### Band gap of GaAlN2 (Cm) as a function of biaxial strain in the (001) plane

We sought the biaxial strain in the (001) plane at which the band gap of GaAlN2 (Cm) reaches 2.96 eV within 0.01 eV, using PBEsol calculations in VASP. Calculations are available only at the following settings: -2.4, -1.6, -0.8 and 0 %.

The first setting, 0 %, gives a value of 2.92 eV.

The first run used the extreme setting and returned a value that was too low. This left settings on a single side of it, of which -0.8 % was tried next. The result was 2.96 eV. The tolerance is thus satisfied, and the search terminates after two runs.